**Finding the thickness of a film with (100) faces that gives SnO2 (rutile) a target minimum direct gap**

This section finds the thickness of a film with (100) faces that gives SnO2 (rutile) a minimum direct gap of 1.686 eV. The tolerance is 0.030 eV. PBE calculations in CP2K are used. The crystal structures were relaxed beforehand with r2SCAN. Calculations can be done at 4.8, 7.3, 9.7 and 12.1 Å only.

First run: 9.7 Å, giving 1.519 eV. The value is below the target. To find the direction, we run at 7.3 Å and get 1.683 eV. This is within the tolerance, so the search ends.